Target: density of AcH2 (fluorite) equal to 7.675 g/cm³ within 0.005 g/cm³, varying strain along [111] under uniaxial stress. Method PBEsol, code VASP 6.6.1. Only -2.25, -1.5, -0.75 and 0 % can be run, and nothing in between.

The initial calculation at 0 % gives 7.643 g/cm³. The value so far is too low. Since stretching a crystal usually lowers its density, the next setting to try is -1.5 %, which gives 7.714 g/cm³.

Fitting a line through the last two results puts the target near -0.68 %. I ran the nearest setting, -0.75 %: 7.678 g/cm³. The target was 7.675 g/cm³, and this result is within the tolerance, which ends the search.